The aim is to find which of 9 films that contain gallium has an electron affinity of 3.90 eV, within 0.04 eV. The electron affinity is calculated for one candidate at a time with LDA in VASP 6.6.1. The calculations use geometries relaxed earlier with PBEsol. The table lists the band gap of each candidate, taken from earlier calculations.

\begin{tabular}{lrrr}
\hline
candidate & crystal structure & film & band gap (eV) \\
\hline
AlGaInAs3(11-20) & P3m1 & 4.1 Å & 1.589 \\
GaInAsN(11-20) & P3m1 & 7.5 Å & 0.535 \\
ScGaHgO4(11-20) & R3m & 8.3 Å & 1.541 \\
LiGaS2(100) & Pna2\_1 & 9.8 Å & 2.368 \\
AlGaSbAs(11-20) & P3m1 & 8.4 Å & 1.105 \\
GaAgBrN(11-20) & R3m & 10.0 Å & 0.660 \\
Ga2HgSe2(010) & C2/m & 9.3 Å & 0.746 \\
Ga2SbAs(11-20) & R3m & 8.3 Å & 0.676 \\
GaInN2(11-20) & P3m1 & 10.1 Å & 0.726 \\
\hline
\end{tabular}

The candidates are films that contain gallium. For such films that contain gallium, earlier results link a larger band gap with a smaller electron affinity in most cases. The choice relies on this link. The first calculation, for ScGaHgO4(11-20), yields an electron affinity of 4.91 eV. Above target. Next is LiGaS2(100), chosen for its larger band gap (2.368 eV), with the result 3.88 eV. The value falls inside the tolerance. This is the crystal the search was for.